**The electronic permittivity of SiO2 (P3_221) as a function of biaxial strain in the (0001) plane: locating a target value**

We want to find the biaxial strain in the (0001) plane at which SiO2 (P3_221) has an electronic permittivity of 2.39, to within 0.01. The calculations are done with PBEsol in VASP. Keep in mind that calculations are possible at 0, +1.2, +2.4 and +3.6 % and at no other settings.

We start at 0 % and obtain 2.48. The first run used a setting at one end of the available range, and its result came out too high. Only settings on one side are left to try, so the next run uses +2.4 %. It gives 2.42. Drawing a straight line through the last two results, we expect the target near +3.6 %. The closest setting we can use is +3.6 %. It gives 2.39. That is close enough to the target, and no further run is needed.

The table that follows records each run in turn, in the order of execution.

```json
[
  {"strain (%)": 0, "electronic relative permittivity": 2.48},
  {"strain (%)": 2.4, "electronic relative permittivity": 2.42},
  {"strain (%)": 3.6, "electronic relative permittivity": 2.39}
]
```